Task: find the share of In replaced by Al at which the lattice parameter c of InSe (R3m) reaches 8.6392 Å, within 0.0100 Å. Each run calculates the lattice parameter c with rev-vdW-DF2 in VASP 6.6.1. The available settings are 0, 25, 50, 75 and 100 %. Runs at other settings are not possible.

At 100 %, the first calculation gives 8.4644 Å. The value from the first run, made at an end of the range, is too low. The settings left all lie on one side. The next run uses 75 % and yields 8.5379 Å.

From a straight line through the last two results, the target lies near 41 %. At 50 %, the closest available setting, the result is 8.6338 Å. This meets the target 8.6392 Å within the tolerance. The search ends here, after three runs.